# A search for a given formation energy among crystals of four elements

Task: among 12 crystals of four elements, find one with a formation energy of -0.92 eV/atom, within 0.10 eV/atom. Each candidate is calculated separately with LDA in SIESTA. From earlier calculations, the mean nearest-neighbour distance is already known for each candidate:

| candidate | mean nearest-neighbour distance (Å) |
|---|---|
| Ca2Zr2Te3Se3 (Amm2) | 2.7787 |
| TaNbBr2N2 (P3m1) | 2.2337 |
| Mg2ZrHfO6 (R3) | 2.0215 |
| Y3Sc2Ga3N8 (Cm) | 2.0391 |
| CoCuRhIr (P3m1) | 2.5318 |
| YScIn2N4 (R3m) | 2.2963 |
| Cu2HgSiTe4 (I-42m) | 2.5786 |
| Al2GaSb2As (P3m1) | 2.5459 |
| Ga2Sb2As3P (Pm) | 2.4525 |
| Al2GaInS6 (P-3m1) | 2.3887 |
| Sr2ZrHfO6 (I4/m) | 2.1535 |
| PbBiSbTe4 (I-4m2) | 3.0828 |

Among crystals of four elements, earlier results show that a larger mean nearest-neighbour distance mostly goes with a higher formation energy. We use this to choose the next candidate.

1. The search begins with Y3Sc2Ga3N8, whose formation energy is -1.66 eV/atom.
2. The result is too low, so the search moves to a larger mean nearest-neighbour distance. For TaNbBr2N2, with 2.2337 Å, the value is -0.98 eV/atom.

This crystal matches the target of -0.92 eV/atom within the tolerance, so it is the one we were looking for.